We determine, through calculations with PBEsol in VASP 6.6.1, the strain along [11-20] under uniaxial stress at which the volume per atom of AlNi2 (P-3m1) equals 11.199 Å³ within 0.004 Å³. Because the runs could be performed only at 0, +1.5, +3 and +4.5 %, the search for the wanted value is restricted to these settings.

At +4.5 %, the initial run gives 11.312 Å³. The value so far was too high. Because stretching a crystal usually gives it more volume, the next run used +3 %, which gave 11.239 Å³. Following a linear estimate of about +2.2 % from the last two runs, we take the closest available setting, +1.5 %, which gives 11.199 Å³. This lies within the tolerance, so the search ends here.